## Search over biaxial strain in the (0001) plane for a target phonon-limited hole mobility at 300 K normal to the strained plane in ZnS (wurtzite)

Calculations with PBEsol in Quantum ESPRESSO serve to locate the biaxial strain in the (0001) plane at which ZnS (wurtzite) reaches a phonon-limited hole mobility at 300 K normal to the strained plane of 60.1 cm²/(V s), within 3.0 cm²/(V s). For the mobility, the bands were fitted to HSE06 in VASP, and the electron–phonon couplings come from a GGA in Quantum ESPRESSO. Runs are possible at 0, +0.75, +1.5 and +2.25 % only, so the answer has to be one of these settings.

At 0 %, the first run yields 30.8 cm²/(V s). With the first setting already at the limit of the range and its result too low, every remaining candidate lies on one side. Next in line is +0.75 %, with a result of 33.2 cm²/(V s). Since the value moved toward the target without reaching it, the setting is pushed on to +1.5 %. The result is 59.4 cm²/(V s). With this value inside the tolerance, the search stops after three runs.

In the table below, the runs described so far are listed in the order in which they were carried out.

\begin{tabular}{lr}
\hline
strain (\%) & phonon-limited hole mobility at 300 K normal to the strained plane (cm²/(V s)) \\
\hline
0 & 30.8 \\
0.75 & 33.2 \\
1.5 & 59.4 \\
\hline
\end{tabular}